Finding the biaxial strain in the (001) plane that gives LaYTa2O8 (C2) a wanted volume per atom

For LaYTa2O8 (C2) I look for the biaxial strain in the (001) plane that brings the volume per atom to 13.495 Å³ within 0.020 Å³. The runs are MACE-MPA-0 calculations done in MACE. Only the settings -1, 0, +1 and +2 % are open to calculation.

At 0 % the result is 13.347 Å³.

The value so far is too low. Since stretching a crystal usually gives it more volume, I move to +1 %, which gives 13.494 Å³. This meets the target of 13.495 Å³ within the tolerance, so no further run is needed.